We want to know at which strain along [010] under uniaxial stress the mean nearest-neighbour distance of ScAl5N6 (C2/m) reaches 2.0064 Å, within 0.0004 Å. We answer this with PBEsol calculations in VASP 6.6.1. Runs are available at -2, -1, 0, +1 and +2 % and at no other settings.

We begin at -2 % and obtain 1.9988 Å. The value obtained so far is too low. Since stretching a crystal usually moves its atoms apart, the next run uses -1 %, which gives 2.0029 Å. Fitting a straight line through the last two runs, we expect the target near -0.1 %. The closest setting available is 0 %, and there the result is 2.0064 Å. The result is close enough to the target of 2.0064 Å, and no further runs are needed.